Locating the share of Se replaced by S that yields a desired film height for In2TeSe (single layer)

Using GPAW 26.7.0 with PBEsol, we search for the share of Se replaced by S that brings the film height of In2TeSe (single layer) to 5.757 Å within 0.006 Å. Runs can be carried out only at 0, 33.3, 66.7 and 100 %, with no intermediate settings.

At 66.7 %, the initial calculation yields 5.835 Å. This is too high, and one run does not show which direction lowers it. A second run at 33.3 % gives 5.808 Å. The last step went in the right direction but not far enough, so 0 % is next. It gives 5.754 Å. This lies within the tolerance, and the search ends after three runs. By interpolation, the setting for exactly 5.757 Å is about 1.9 %.